### Adjustment of biaxial strain in the (001) plane to reach a chosen density for Al3SbAs2 (Imm2)

The aim is to find the biaxial strain in the (001) plane that brings the density of Al3SbAs2 (Imm2) to 3.68 g/cm³ within 0.01 g/cm³, using SevenNet-l3i5 calculations performed in SevenNet. The available runs are restricted to the settings -2, -1, 0, +1 and +2 %.

The search starts at 0 %, where the result is 3.74 g/cm³. As the current value is too high and stretching a crystal usually lowers its density, the search moves to +1 %. The result there is 3.71 g/cm³. Drawing a straight line through the two most recent results gives about +2.0 % for the target. The run at +2 %, the nearest available setting, gives 3.68 g/cm³. This lies within the tolerance, and the search is complete after three runs.